Finding the biaxial strain in the (0001) plane at which Hf2SN2 (P6_3/mmc) reaches a given maximum zone-centre phonon frequency without LO shift

We want to find the biaxial strain in the (0001) plane that brings the maximum zone-centre phonon frequency without LO shift of Hf2SN2 (P6_3/mmc) to 653 cm⁻¹, with a tolerance of 4 cm⁻¹, using PBEsol calculations in VASP 6.6.1. The setting cannot be varied freely here, because results can be obtained at -4.5, -3, -1.5 and 0 % and at no other values.

At 0 %, the starting point, the result is 634 cm⁻¹. With the first setting taken from one end of the range, the value it gives is too low, and so the search can only continue in one direction. Moving on to -1.5 %, we obtain 655 cm⁻¹. The result is within the tolerance of the target, so we stop here, having made two runs. By interpolation between the runs, the exact target of 653 cm⁻¹ corresponds to about -1.36 %.